An entropy at 298 K of 16.83 J/(K·mol of atoms), within 0.80 J/(K·mol of atoms), was sought among 13 crystals of space group Pm-3m that contain carbon by calculating one candidate at a time with PBEsol in VASP. The candidates are listed below together with their known mean atomic mass.

```
candidate  mean atomic mass (u)
Ti4CN3                     30.7
Hf3TaC4                    95.6
Y3InC                      78.7
Hf4C3N                     95.5
Y3PbC                      97.2
Sc3PbC                     70.8
Ti3TaC4                    46.6
TiNb3C4                    46.8
Zr3NbC4                    51.8
Zr3HfC4                    62.5
Y3SnC                      79.5
Hf4CN3                     96.0
Y3TlC                      96.6
```

In the search, use was made of the tendency, seen in earlier results for crystals of space group Pm-3m that contain carbon, of a higher mean atomic mass to go mostly with a higher entropy at 298 K.

A value of 20.03 J/(K·mol of atoms) was obtained for the first candidate, Hf4C3N. A crystal with a lower mean atomic mass was needed after this high value, and Y3SnC, at 79.5 u, was calculated, giving 32.99 J/(K·mol of atoms). For Y3SnC, the value departed from the target, showing that the mean atomic mass is not all that matters. The search went on. As the value exceeded the target, Ti4CN3, whose mean atomic mass is lower at 30.7 u, was calculated next and gave 13.67 J/(K·mol of atoms). A straight line through the last two results places the target at a mean atomic mass of about 38.7 u. Of the remaining candidates, Ti3TaC4 comes nearest (46.6 u), and it gave 14.28 J/(K·mol of atoms). Too low a result led to the choice of a crystal with a higher mean atomic mass, namely Zr3NbC4 (51.8 u), which yielded 17.04 J/(K·mol of atoms). The result matches the target of 16.83 J/(K·mol of atoms), and the search among the crystals was ended.